### Which strain along [100] under uniaxial stress brings GaIn3Se4 (Pm) to the wanted band gap

To find the strain along [100] under uniaxial stress at which the band gap of GaIn3Se4 (Pm) comes to 0.41 eV (within 0.01 eV), I did a series of PBE+D3(BJ) calculations with GPAW. Runs are possible at -3.6, -2.4, -1.2 and 0 % and at no setting in between.

I started at 0 %, which gave 0.33 eV. Because the starting run was at the edge of the settings and fell short, the candidates narrowed to one side. Running −2.4 % gave 0.48 eV. Going by a straight line through the last two points, about −1.3 % should hit the target. The nearest setting, −1.2 %, gave 0.41 eV. This lands close enough to the target of 0.41 eV, and the search ended after three runs.